One at a time, 10 crystals of space group Imm2 are calculated with PET-OMat-S in UPET until one gives a bulk modulus of 176.11 GPa within 7.00 GPa.

Earlier calculations give the mean nearest-neighbour distance of each candidate, as listed below.

```
candidate	mean nearest-neighbour distance (Å)
TaNbAl2O8	1.915
Lu3CoPt2Bi3	2.786
Al2GaIn2P5	2.419
NbVN2	2.140
Al4InSb5	2.711
Ti3MoCN	2.044
Ga3As2P	2.422
Ga2SbAsP2	2.474
Ta2GeTe	2.688
Hg5Te4Se	2.814
```

For crystals of space group Imm2, earlier results show that a larger mean nearest-neighbour distance mostly goes with a lower bulk modulus. This trend guides the choice of the next candidate. We begin with Lu3CoPt2Bi3, obtaining 87.32 GPa. Since the value is too low, Ga2SbAsP2 is tried next, having a smaller mean nearest-neighbour distance of 2.474 Å. It yields 42.61 GPa. The result for Ga2SbAsP2 moved away from the target, against the rule of thumb, so mean nearest-neighbour distance is not the only factor. The search continues. A smaller mean nearest-neighbour distance is needed, and Ti3MoCN (2.044 Å) is calculated next, returning 172.43 GPa. With this, the crystal sought is found after three runs.